Which of 14 crystals of space group R3 has a band gap of 4.076 eV, to within 0.200 eV? The band gap is calculated for one candidate at a time, with r2SCAN in VASP. Before these calculations, all structures were relaxed using PBE. The mean atomic mass needs no calculation, as it is known for all candidates. It is shown in the table below.

| candidate | mean atomic mass (u) |
|---|---|
| ScAl2GaO6 | 26 |
| Mg2ZrSiO6 | 26 |
| KNaBi2O6 | 58 |
| Mg2SiSnO6 | 29 |
| HfAg2WS6 | 77 |
| ZrTiNi2O6 | 35 |
| Al2In2S3O3 | 43 |
| Co3IrSi4 | 60 |
| Li2NbSbO6 | 32 |
| CrFe3O6 | 32 |
| BaTiAlBO6 | 32 |
| ZnCuSn2O6 | 46 |
| HfTiAlCuO6 | 41 |
| TaWMoP3 | 92 |

For crystals of space group R3, previous calculations suggest that as the mean atomic mass rises, the band gap tends to fall. We choose the next candidate on that basis. The search begins with ZrTiNi2O6, for which the result is 2.338 eV. The result is below the target, so we move to a crystal with a lower mean atomic mass. We choose ScAl2GaO6 (26 u), which gives 4.891 eV. From a straight line through the two most recent results, we need a mean atomic mass of about 29 u. Mg2SiSnO6, with 29 u, is the closest of the remaining candidates and gives 4.046 eV. This time the target is met: Mg2SiSnO6 gives 4.046 eV. In total, three runs were needed.